**Search among crystals of space group P-3m1 for a given effective hole mass**

One candidate at a time, PBE calculations in GPAW 26.7.0 give the effective hole mass of 8 crystals of space group P-3m1, until one reaches 3.63 mₑ within 0.03 mₑ. The minimum direct gap of each candidate is known from earlier calculations:

\begin{tabular}{lr}
\hline
candidate & minimum direct gap (eV) \\
\hline
KAg3O2 & 1.4 \\
RbAg3O2 & 1.4 \\
BaSrMg4Sb4 & 1.4 \\
LaScO3 & 3.0 \\
Mg3As2 & 0.9 \\
RbAgI2 & 2.2 \\
CsAg3O2 & 1.5 \\
CsCu3S2 & 1.9 \\
\hline
\end{tabular}

The choice is guided by earlier results for crystals of space group P-3m1: where the minimum direct gap is larger, the effective hole mass is mostly larger as well. The effective hole mass of BaSrMg4Sb4, the first candidate, comes out as 0.23 mₑ. Too low, so we move to a larger minimum direct gap: LaScO3, with 3.0 eV, gives 3.64 mₑ. The result is within tolerance, and the search ends with this crystal after two runs.